Search over strain along [010] under uniaxial stress for the target band gap of Mg2PN3 (Cmc2_1)

At which strain along [010] under uniaxial stress does the band gap of Mg2PN3 (Cmc2_1) reach 5.988 eV, within 0.010 eV? We answer this with mTASK calculations in VASP. Before these calculations, we relax all crystal structures with HSE06. Only the settings -2.4, -1.2, 0, +1.2 and +2.4 % are available for runs.

The first run, at +1.2 %, gives 5.858 eV.

To find the direction after a result below the target, we run at +2.4 % and obtain 5.785 eV.

From a linear estimate on the last two points, the target lies at about −0.9 %. The run at the nearest setting, −1.2 %, gives 5.983 eV.

The target of 5.988 eV is met within the tolerance, so no further run is needed.